## A search among films with (010) faces for a given band gap

We search 13 films with (010) faces for a band gap of 1.534 eV. The tolerance is 0.100 eV. Candidates are calculated one after the other with LDA in Quantum ESPRESSO. Earlier calculations provide the following values of mean nearest-neighbour distance.

```
candidate        crystal structure                     film  mean nearest-neighbour distance (Å)
ZrTiO4(010)                     Pc                    9.8 Å                                 1.88
ZrPbS3(010)                   Pnma                    3.7 Å                                 2.45
ScInN2(010)                   Pmmn                    9.0 Å                                 2.21
ZrHfO4(010)                     Pc                   10.0 Å                                 2.04
Hf2Ti3Si5(010)                   –  10 Å, Hf at the surface                                 2.61
AlInCu2O4(010)                C2/m                    7.5 Å                                 1.84
RuReW2(010)                      –   9 Å, Ru at the surface                                 2.60
Pd2Pt4Ge3(010)                Amm2                   17.4 Å                                 2.46
Mn3SeS2(010)                  Immm                    4.9 Å                                 2.38
ZrTiSi4(010)                  Pmmn                    5.4 Å                                 2.48
Al4InSbAs4(010)               Imm2                    8.2 Å                                 2.47
ZnCd2Te2S(010)                Imm2                    6.5 Å                                 2.54
TiMo(010)                     Cmme                    4.5 Å                                 2.57
```

The choice follows a trend from earlier results for films with (010) faces: where the mean nearest-neighbour distance is larger, the band gap is mostly smaller.

The first candidate is TiMo(010). Its band gap comes out at 0.000 eV. Since the value is too low, we try ScInN2(010). Its mean nearest-neighbour distance of 2.21 Å is smaller. The result is 1.508 eV. This crystal is the one sought, and the search stops.